The question is what pressure brings the change in volume per atom of ZrTi2TaSi4 (Pmm2) to −1.96 %, give or take 0.30 %. It is settled by PET-OMat-S calculations in UPET 0.3.1. Runs are possible only at 3, 6, 9 and 12 GPa.

First run at 6 GPa: the result is −4.15 %.

Too low. The direction is not yet known, so a second run is made at 3 GPa. It gives −2.16 %. Target met. 3 GPa gives −2.16 %, after two runs in all.